Which pressure gives GaSb (zinc blende) a volume per atom of 27.72 Å³, within 0.20 Å³? Runs with PBE+D3(BJ) in VASP 6.6.1 are used to find it. Runs are available only at 0, 2, 4, 6 and 8 GPa.

The search starts at 4 GPa. The result is 26.91 Å³. So far the result is too low. Because pressure lowers the volume per atom, the search moved to 0 GPa. That run gave 28.80 Å³. The last two runs, joined by a straight line, point to about 2.3 GPa. The next run is at 2 GPa, the nearest setting. It gives 27.75 Å³. This meets the target. At 2 GPa, the value is 27.75 Å³.